Which of 13 crystals that contain tungsten has a density of states near the Fermi level of 0.19 states/eV per atom, within 0.03 states/eV per atom? We calculate the density of states near the Fermi level for one candidate at a time with LDA in the unnamed code.

Known values of the volume per atom from earlier calculations are given for all candidates in the table below.

<table>
<tr><th>candidate</th><th>volume per atom (Å³)</th></tr>
<tr><td>NbWCN (Pmn2_1)</td><td>10.33</td></tr>
<tr><td>VWN2 (P3m1)</td><td>10.84</td></tr>
<tr><td>TiWC2 (R-3m)</td><td>9.82</td></tr>
<tr><td>SrNiWAs2 (I-4m2)</td><td>18.97</td></tr>
<tr><td>WN (wurtzite)</td><td>11.35</td></tr>
<tr><td>HfWN2 (P-6m2)</td><td>10.57</td></tr>
<tr><td>Nb2W (CdI2 type)</td><td>16.42</td></tr>
<tr><td>WC (WC type)</td><td>10.13</td></tr>
<tr><td>YbWSnO6 (P4mm)</td><td>13.06</td></tr>
<tr><td>WMoSi4 (Cmmm)</td><td>13.10</td></tr>
<tr><td>WMo (Cmme)</td><td>15.25</td></tr>
<tr><td>Nb2W (P-3m1)</td><td>16.40</td></tr>
<tr><td>WB (I4_1/amd)</td><td>10.08</td></tr>
</table>

Within crystals that contain tungsten, earlier results show that the density of states near the Fermi level is mostly higher when the volume per atom is larger. Candidates are chosen with this in mind.

The first candidate is NbWCN. Its density of states near the Fermi level comes out as 0.13 states/eV per atom. We need a higher value and therefore a larger volume per atom. The next candidate, VWN2 (10.84 Å³), yields 0.79 states/eV per atom. This is too high, so the next candidate has a smaller volume per atom: HfWN2, with 10.57 Å³. It gives 0.18 states/eV per atom. With this result the target of 0.19 states/eV per atom is met, and the search among the crystals is complete.